**Candidate crystals of space group Pm-3 that contain platinum for a prescribed minimum optical phonon frequency**

Out of 9 crystals of space group Pm-3 that contain platinum, one is sought whose minimum optical phonon frequency equals 102.66 cm⁻¹ within 1.00 cm⁻¹. The minimum optical phonon frequency is computed candidate by candidate with PET-OMat-S in UPET.

The bulk modulus of every candidate is known from earlier calculations. The following table collects these values.

```
candidate	bulk modulus (GPa)
V6PtSi	194
CoPtW6	283
AlPtMo6	219
Ta6AlPt	184
Nb6AlPt	161
AgPtW6	258
PtIrMo6	257
CuPtW6	269
AlPtW6	254
```

Among crystals of space group Pm-3 that contain platinum, a higher bulk modulus mostly goes with a smaller value of the minimum optical phonon frequency, according to earlier results. The search uses this relation. The calculation begins with AgPtW6 and yields 62.19 cm⁻¹. The result is below the target. Moving to a lower bulk modulus leads to Ta6AlPt, whose bulk modulus is 184 GPa. The calculation gives 71.13 cm⁻¹. The value falls short of the target, so the search moves to a lower bulk modulus. The next candidate, Nb6AlPt, has 161 GPa. It yields 101.96 cm⁻¹. This is the crystal that was looked for. No further candidate needs to be examined.